This search looks for the biaxial strain in the (010) plane that brings the effective hole mass of WMo3Se8 (Imm2) to 0.82 mₑ within 0.01 mₑ. All runs use PBE+D3(BJ) in VASP 6.6.1. The available settings were limited to 0, +1.2, +2.4 and +3.6 %.

The first run, at 0 %, gives 0.93 mₑ. A value above the target came from the very first run, which used an extreme setting. Only the settings on the opposite side are left, and +2.4 % is tried next, giving 0.78 mₑ.

Linear estimation from the last two runs gives about +1.8 %. At +1.2 %, the closest setting available, the result is 0.82 mₑ. That result lies close enough to 0.82 mₑ, so no further run is needed.

For reference, each run described above appears in the following table, in order of execution.

```
strain (%)  hole mass (mₑ)
0                     0.93
2.4                   0.78
1.2                   0.82
```